The minimum direct gap of films that contain arsenic: a search for a target value

The task is to find, among 9 films that contain arsenic, a crystal with a minimum direct gap of 1.6 eV, give or take 0.1 eV. Calculations with PBE, carried out in VASP 6.6.1, are made for one candidate after another.

Earlier calculations give the mean nearest-neighbour distance of each candidate, and these values are listed in the table below.

| candidate | crystal structure | film | mean nearest-neighbour distance (Å) |
|---|---|---|---|
| AlInAsP(11-20) | R3m | 4.1 Å | 2.41 |
| GaIn2AsP2(010) | Imm2 | 6.2 Å | 2.52 |
| MgSnAs2(110) | I-42d | 8.7 Å | 2.61 |
| AlAs(10-10) | wurtzite | 10.5 Å | 2.44 |
| AlIn2As2P(010) | Cm | 4.2 Å | 2.44 |
| InAs(10-10) | wurtzite | 15.1 Å | 2.65 |
| Ga5AsP4(100) | Imm2 | 3.9 Å | 2.32 |
| In5Sb2As2P(11-20) | R3m | 8.9 Å | 2.69 |
| AlGa4As5(11-20) | R3m | 6.1 Å | 2.48 |

Among films that contain arsenic, a larger mean nearest-neighbour distance has mostly gone together with a smaller minimum direct gap in earlier results, and the search uses this to decide which candidate to try.

For the first candidate, AlGa4As5(11-20), the minimum direct gap is found to be 0.6 eV. Since the value lies below the target, we turn to a crystal with a smaller mean nearest-neighbour distance, namely Ga5AsP4(100) with 2.32 Å, and obtain 1.9 eV. Because the last value is too high, the next candidate should have a larger mean nearest-neighbour distance. AlInAsP(11-20), at 2.41 Å, is chosen and yields 2.0 eV. The result for AlInAsP(11-20) moved away from the target, against the rule of thumb, so the mean nearest-neighbour distance is clearly not all that counts. The search continues nonetheless. Since the value lies above the target, we turn to a crystal with a larger mean nearest-neighbour distance, namely AlAs(10-10) with 2.44 Å, and obtain 1.7 eV. This crystal is therefore the one the search was looking for.